**Screening films with (10-10) faces that contain nitrogen by electron affinity**

Which of these 10 films with (10-10) faces that contain nitrogen has an electron affinity of 4.2 eV, within 0.1 eV? We find out by calculating one candidate after another with PBEsol in VASP. The table lists the band gap of every candidate, taken from earlier calculations.

```
candidate          crystal structure                    film  band gap (eV)
ScAlN2(10-10)                   R-3m                   3.5 Å          1.662
InN(10-10)                  wurtzite                  12.2 Å          0.215
In6PN5(10-10)                   P31m                  16.4 Å          0.267
ScAl3In2N6(10-10)               P31m                  14.8 Å          1.661
Al5GaN6(10-10)                     –  9 Å, Al at the surface          2.820
ScAl2Ga3N6(10-10)               P31m                   9.7 Å          2.276
Al3GaB2N6(10-10)                   –   9 Å, B at the surface          3.215
Sc2Al3InN6(10-10)               P31m                   4.9 Å          1.620
AlN(10-10)                  P6_3/mmc                  14.3 Å          1.879
Y2Sc4Ga3N9(10-10)                  –   8 Å, Y at the surface          0.941
```

In earlier results for films with (10-10) faces that contain nitrogen, band gap and electron affinity mostly move in opposite directions: a larger band gap, a smaller electron affinity. That tells us where to look. AlN(10-10) first. Its electron affinity is 2.8 eV. Too low, so we go to a smaller band gap: In6PN5(10-10) (0.267 eV), which gives 4.8 eV. Linear estimate from the last two results: a band gap of about 0.751 eV. The closest remaining candidate is Y2Sc4Ga3N9(10-10) (0.941 eV). Result: 3.4 eV. So this is where the search stops. Going by the results so far and the rule we used to pick candidates, the crystal we want should have a band gap between 0.267 eV and 0.941 eV. None of the untried candidates falls in that range. The closest we got was In6PN5(10-10)'s, at 4.8 eV.